# Screening crystals of three elements for a target Debye temperature

Among 8 crystals of three elements, a crystal with a Debye temperature of 690 K, within 20 K, was sought. Candidates were calculated one after another using r2SCAN in the unnamed code.

For each candidate, mean nearest-neighbour distance was available from earlier calculations and is shown here.

| candidate | mean nearest-neighbour distance (Å) |
|---|---|
| Mo2SiC (P-6m2) | 2.29 |
| ZrHfBe10 (P6/mmm) | 2.24 |
| AlIn2Sb3 (Imm2) | 2.73 |
| Y2AlIn5 (I4/mmm) | 3.22 |
| Al2CuAu (P3m1) | 2.61 |
| Mo2GeC (P-6m2) | 2.31 |
| GaIn5As6 (P31m) | 2.56 |
| Y3InN4 (I4/mmm) | 2.41 |

Earlier results for crystals of three elements showed that those with a larger mean nearest-neighbour distance mostly had a lower Debye temperature. This guided the choice of candidates.

1. The first candidate was Al2CuAu, with a Debye temperature of 247 K.
2. Since the last result fell short of the target, ZrHfBe10 was tried next, as its mean nearest-neighbour distance of 2.24 Å was smaller. It gave 763 K.
3. A straight line through the last two results put the target at a mean nearest-neighbour distance of about 2.29 Å. Of the remaining candidates, Mo2SiC came nearest, with 2.29 Å, and it gave 638 K.

Outcome of the search: no match. Following the results and the rule used to choose candidates, the mean nearest-neighbour distance of the wanted crystal was expected to lie between 2.24 Å and 2.29 Å. No untried candidate was in that window. The closest value, 638 K, came from Mo2SiC.